**Matching a target minimum direct gap within a set of crystals that contain lanthanum**

Here the search is over 9 crystals that contain lanthanum for a minimum direct gap of 1.933 eV, allowing 0.090 eV. The calculations are done one at a time with optB88-vdW in SIESTA. The atomic positions and cell shapes were taken from a prior PBEsol relaxation. As a guide, the mean atomic mass of all candidates is listed here.

```
candidate,mean atomic mass (u)
LaCN2Cl (P2_1/m),42.88
NaLaSn2O6 (P4/mmm),49.53
NaLaHf2O6 (P4/mmm),61.49
Cs2LiLaCl6 (Fm-3m),62.44
NaLaTi2O6 (P4/mmm),35.36
LaInO3 (Pnma),60.35
LaInO3 (Imma),60.35
CsLaCl4 (R-3m),68.94
La2ZnSiO6 (P4/mmm),46.73
```

Among crystals that contain lanthanum, the earlier results show a trend: a higher mean atomic mass mostly comes with a larger minimum direct gap. This tells us where to look.

Starting with LaInO3 (Pnma), the calculated minimum direct gap is 2.933 eV.

This is too high. Going to a lower mean atomic mass leads to NaLaSn2O6, at 49.53 u, which gives 1.976 eV.

With this result the crystal counts as a match for 1.933 eV, and no further candidates need to be checked.